Target volume per atom of Si2GeSn2 (R3m): scan over biaxial strain in the (0001) plane

Calculations with LDA in CP2K were used to find the biaxial strain in the (0001) plane giving Si2GeSn2 (R3m) a volume per atom of 25.675 Å³, within 0.080 Å³. The set of settings was fixed in advance at -2, -1, 0, +1 and +2 %, so runs could be made at these values only.

The search began at +1 %, which gave 25.486 Å³. The value so far was too low. Since stretching a crystal usually gives it more volume, the next run used +2 %, which gave 25.888 Å³. The search ended without a match. The settings +1 % and +2 % are neighbours, and their results bracketed 25.675 Å³, yet both fell outside the tolerance. The nearest was +1 %, at 25.486 Å³. Linear interpolation between them placed the target at about +1.5 %.